The aim is to identify, from 11 crystals that contain aluminium, a crystal whose minimum direct gap equals 3.77 eV with a tolerance of 0.10 eV. Candidates are calculated one after another with HSE06@PBE in GPAW. All structures had been optimised with PBEsol before the present calculations.

The table below lists the previously known mean atomic mass of each candidate.

| candidate | mean atomic mass (u) |
|---|---|
| Al4As3P (I-42m) | 45.5 |
| Al2GaIn2As5 (Cm) | 72.8 |
| AlGa2InAs4 (Pm) | 72.6 |
| AlB2N3 (I-4m2) | 15.1 |
| La3Al3N2O6 (Cm) | 44.4 |
| Al3P2N (Cmc2_1) | 26.2 |
| AlBPN (Pmc2_1) | 20.7 |
| Al2In2AsP3 (Amm2) | 56.4 |
| AlIn3As4 (P-4m2) | 83.9 |
| AlInS3 (P6_3/mmc) | 47.6 |
| Al2SiO5 (Pnma) | 20.3 |

Among crystals that contain aluminium, previous calculations show that a higher mean atomic mass generally accompanies a smaller minimum direct gap. The selection is informed by this correlation.

Al2SiO5 is calculated first and gives 7.17 eV. Since the result lies above the target, the next candidate should have a higher mean atomic mass. The choice is Al2In2AsP3 (56.4 u), giving 2.04 eV. From a linear estimate through the last two points, the target should lie at a mean atomic mass of approximately 44.2 u. We therefore calculate La3Al3N2O6 (44.4 u), the nearest remaining candidate, obtaining 3.80 eV. The target is reproduced within the tolerance, and this crystal is accordingly selected.